The aim is to find the shear strain between [1-100] and [0001] that brings the minimum direct gap of InAlSb2 (R3m) to 0.662 eV, within a tolerance of 0.010 eV. The calculations are carried out with HSE06@PBE in GPAW 26.7.0. The crystal structures were relaxed beforehand with PBE. No settings other than 0, +2.25, +4.5 and +6.75 % could be computed in this series.

The initial run at 0 % returned 0.774 eV. Because the first run was made at the extreme setting and its result was too high, the search can proceed in one direction only. The run at +4.5 % followed and gave 0.660 eV. The result agrees with the target of 0.662 eV within the tolerance, so no further runs are needed. The search took two runs. Interpolating between the runs, exactly 0.662 eV would be reached at about +4.42 %.